Crystals that contain magnesium: search for a given volume per atom

We searched 14 crystals that contain magnesium for one with a volume per atom of 24.36 Å³ (within 0.80 Å³). Candidates were calculated one after another with MS1 in VASP 6.6.1. Each candidate's mean atomic mass was available before the search:

| candidate | mean atomic mass (u) |
|---|---|
| Mg3BN3 (P4/mmm) | 17.96 |
| MgGa2Te4 (I-4) | 96.31 |
| MgGa2Te3Se (P1) | 89.36 |
| MgGeN2 (I-42d) | 31.24 |
| LiMgP (half-Heusler) | 20.74 |
| MgGa2Se4 (I-4) | 68.52 |
| MgCdS2 (P3m1) | 50.21 |
| Mg3ZnTe4 (P-43m) | 81.09 |
| MgS (wurtzite) | 28.18 |
| LiMgAs (half-Heusler) | 35.39 |
| Mg2SeS (P-4m2) | 39.91 |
| MgS (zinc blende) | 28.18 |
| MgSe (zinc blende) | 51.64 |
| MgGa2Te2Se2 (C2) | 82.41 |

The choice followed earlier results for crystals that contain magnesium, in which a higher mean atomic mass was mostly accompanied by a larger volume per atom.

First calculated was Mg3BN3, with a volume per atom of 10.70 Å³.

Since the result was too low, we chose MgGa2Se4, with a higher mean atomic mass (68.52 u). Its result was 25.95 Å³.

Too high. The next candidate, MgSe, had a lower mean atomic mass of 51.64 u and came out at 26.56 Å³.

The result of MgSe moved away from the target despite its mean atomic mass, so the rule of thumb did not hold here. We continued. Since the result was too high, we chose Mg2SeS, with a lower mean atomic mass (39.91 u). Its result was 24.62 Å³.

So this was the crystal in question, found after four runs.